# Finding a match for a specified longitudinal speed of sound among crystals that contain indium

We searched among 11 crystals that contain indium for one with a longitudinal speed of sound of 6.86 km/s, within 0.20 km/s, calculating the longitudinal speed of sound with MACE-MPA-0 in MACE 0.3.16 for one candidate at a time.

Earlier calculations provide the volume per atom for each candidate, and these values are collected in the following table.

```
candidate      structure  volume per atom (Å³)
LuIn3         Cu3Au type                 24.30
ScIn3O6               R3                 12.93
In4GeO8             C2/m                 14.14
Y3ScIn2N6           Pmmm                 13.74
Sc2TiInO6             R3                 11.94
InAgBi2            P-6m2                 29.50
Al2In2CdHgO8          Pm                 12.82
In2CdSe4             I-4                 30.61
GaIn2SbAs2         P-3m1                 23.70
In3Au3Sb2           Pmm2                 26.25
GaIn5As4P2            Pm                 27.63
```

Among crystals that contain indium, earlier results indicate that a larger volume per atom is mostly accompanied by a lower longitudinal speed of sound. This relation was used to select the next candidate. The initial calculation, for In4GeO8, gives 4.68 km/s. The value falls short of the target, and we therefore selected Sc2TiInO6, whose volume per atom of 11.94 Å³ is smaller. Its calculation gives 7.03 km/s. Its value matches the target of 6.86 km/s within the tolerance, so this is the crystal that was sought.